Tuning the lattice parameter a of HgS (zinc blende) by share of Hg replaced by Zn

To establish the share of Hg replaced by Zn at which the lattice parameter a of HgS (zinc blende) equaled 5.7409 Å to within 0.0300 Å, a series of PBEsol calculations was run in GPAW. Only the settings 0, 25, 50, 75 and 100 % were available for the calculations.

The starting point was 0 %, with a result of 5.8941 Å.

An extreme setting was used first, and its result was too high. This left settings on one side only. Of these, 50 % was calculated next, with a result of 5.6176 Å.

Drawing a straight line through the last two points gave an estimate of about 28 %. The nearest available setting was 25 %, which gave 5.7531 Å.

The result was accordingly accepted as matching the target of 5.7409 Å, and the search was stopped.